## Selecting one of the crystals of space group P3m1 that contain nitrogen by its shear modulus

Which of 10 crystals of space group P3m1 that contain nitrogen has a shear modulus of 21.1 GPa, within 4.0 GPa? The shear modulus is calculated for one candidate at a time with PET-OMat-S in UPET.

For each candidate, the table lists the formation energy obtained in earlier calculations.

\begin{tabular}{lr}
\hline
candidate & formation energy (eV/atom) \\
\hline
In4B4As3PN4 & -0.09 \\
Ga3InAs2N2 & 0.01 \\
Ta2W4CN5 & -0.42 \\
ScGaInN3 & -0.54 \\
NiSnN2 & 0.40 \\
AlInSbN & -0.01 \\
ZrTi3Nb2N6 & -1.48 \\
ZrTiWN3 & -1.15 \\
Ga3P2N & -0.24 \\
YAl2GaN4 & -1.09 \\
\hline
\end{tabular}

Earlier results for crystals of space group P3m1 that contain nitrogen show that those with a higher formation energy mostly have a lower shear modulus. This guides the choice of the next candidate.

ScGaInN3 is calculated first, and its shear modulus is 83.6 GPa. The value is too high. We move to a higher formation energy and take Ga3InAs2N2 (0.01 eV/atom), which gives 22.3 GPa. With this the search is complete. This crystal meets the target of 21.1 GPa within the tolerance.